Screening crystals that contain aluminium by estimated Vickers hardness

We search 13 crystals that contain aluminium for an estimated Vickers hardness of 2.1 GPa, within 0.1 GPa. Candidates are calculated one by one with SevenNet-0 in SevenNet.

Each candidate's volume per atom, taken from earlier calculations:

| candidate | structure | volume per atom (Å³) |
|---|---|---|
| Al3GaSbAs2P | Pm | 24.096 |
| Al4AsP3 | P-43m | 21.456 |
| AlGa3SbAs3 | Pm | 25.121 |
| Al7Sb2As2P3 | R3m | 23.853 |
| AlIn2Sb2As | P3m1 | 32.131 |
| Al5GaAs2N4 | P31m | 14.500 |
| AlGa3In2Sb6 | P3m1 | 32.170 |
| Al3GaIn2N6 | P1 | 12.352 |
| AlIn2As3 | Cm | 27.489 |
| Al4BAs5 | Imm2 | 21.421 |
| Al2Ga5As6P | R3m | 23.243 |
| AlGaPN | Pmm2 | 15.724 |
| Al2SbAs | P-4m2 | 26.549 |

Earlier results for crystals that contain aluminium link the two properties: a larger volume per atom usually means a lower estimated Vickers hardness. We use this to choose.

First comes Al2Ga5As6P, with a result of 4.4 GPa. That is too high. So we take a crystal with a larger volume per atom: AlIn2As3, at 27.489 Å³. It gives 3.2 GPa. A straight line through the last two results puts the target at a volume per atom of about 31.381 Å³. The closest remaining candidate is AlIn2Sb2As, at 32.131 Å³. It gives 2.1 GPa. This crystal fits. No further candidate is needed.